At what strain along [001] under uniaxial stress does the volume per atom of Ga4Bi2SbP (I-42m) reach 29.258 Å³, within 0.030 Å³? Calculations with PBE in CP2K answer this question. The settings open to calculation are 0, +1.5, +3 and +4.5 %.

Starting at 0 %, we obtain 29.147 Å³.

The value so far is too low. It is known that stretching a crystal usually gives it more volume. The next setting is therefore +3 %, on the side this points to. It gives 29.504 Å³.

The last two runs define a straight line. It meets the target at roughly +0.9 %, so the next run is at +1.5 %. The value is 29.319 Å³.

The search therefore finds no suitable setting. The target of 29.258 Å³ lies between the results of the adjacent settings 0 % and +1.5 %. Both lie outside the tolerance. The closer one is +1.5 %, which yields 29.319 Å³. Interpolating linearly between the two gives about +1.0 %.